Which of 13 crystals that contain oxygen has a refractive index at 589 nm with excitons of 1.818, to within 0.030? To answer this, the refractive index at 589 nm with excitons is calculated for one candidate at a time, with HSE06+BSE in VASP. The crystal structures had been relaxed beforehand with another method, HSE06. For each candidate we already know the mean atomic mass, as listed below.

| candidate | structure | mean atomic mass (u) |
|---|---|---|
| SrO2 | I4/mmm | 40 |
| ZnGa2O4 | spinel | 38 |
| Sc2InCu3O6 | C2/m | 41 |
| BaSrO2 | P-3m1 | 64 |
| KGaO2 | R-3m | 35 |
| YAgO2 | P6_3/mmc | 57 |
| TiO2 | Pnma | 27 |
| MgSiO3 | R-3 | 20 |
| Al2O3 | R-3c | 20 |
| BaHf2PbO6 | Imm2 | 80 |
| Ag2MoO4 | spinel | 54 |
| BiFeO3 | R3c | 63 |
| LaAlO3 | cubic perovskite | 43 |

The choice is guided by earlier results for crystals that contain oxygen, in which those with a higher mean atomic mass mostly have a higher refractive index at 589 nm with excitons as well.

The first candidate is TiO2, whose refractive index at 589 nm with excitons comes out as 2.488.

That is too high, so the next candidate is a crystal with a lower mean atomic mass: MgSiO3, whose mean atomic mass is 20 u. It gives 1.790.

This crystal meets the requirement, and the search is complete.